A density of 4.749 g/cm³, within 0.200 g/cm³, is to be found among 12 crystals that contain arsenic. Calculations with PBEsol in GPAW 26.7.0 are carried out for one candidate at a time.

The mean atomic mass of each candidate is already known and is listed in the table below.

| candidate | structure | mean atomic mass (u) |
|---|---|---|
| Al3GaAs2P2 | Pmm2 | 45.3 |
| RbHg2AsSe | I-4m2 | 128.1 |
| InCuAsCl | R3m | 72.2 |
| GaIn2As3 | P3m1 | 87.4 |
| AlBiAsP | P3m1 | 85.5 |
| Ga3In2SbAs4 | Cm | 86.0 |
| PbAs | WC type | 141.1 |
| Re4As6S3 | R3m | 99.3 |
| GaIn4Sb3As2 | Cm | 104.4 |
| BeGeAsP | R3m | 46.9 |
| InTlAsBr | Fmmm | 118.5 |
| AuAsTe2 | P3m1 | 131.8 |

For crystals that contain arsenic, a higher mean atomic mass has mostly been found to go with a higher density in earlier results, and the choice of the next candidate is guided accordingly. The search begins with RbHg2AsSe, and its density is found to be 6.328 g/cm³. The value is too high. The next candidate is therefore Re4As6S3, whose mean atomic mass is lower, at 99.3 u, and for which 8.926 g/cm³ is obtained. For Re4As6S3, the result departs from the target instead of approaching it. The mean atomic mass therefore cannot be the sole guide, and the search goes on. Since the value exceeds the target, a candidate with a lower mean atomic mass is chosen, namely Al3GaAs2P2 (45.3 u). The calculation yields 3.462 g/cm³. A straight line through the last two results places the target at a mean atomic mass of about 58.0 u. Of the candidates left, BeGeAsP comes nearest, with 46.9 u, and it gives 4.217 g/cm³. Since the value falls short of the target, a candidate with a higher mean atomic mass is chosen, namely InCuAsCl (72.2 u). The calculation yields 4.875 g/cm³. This crystal meets the target of 4.749 g/cm³ within the tolerance and is thus the one that was sought. The search required five runs.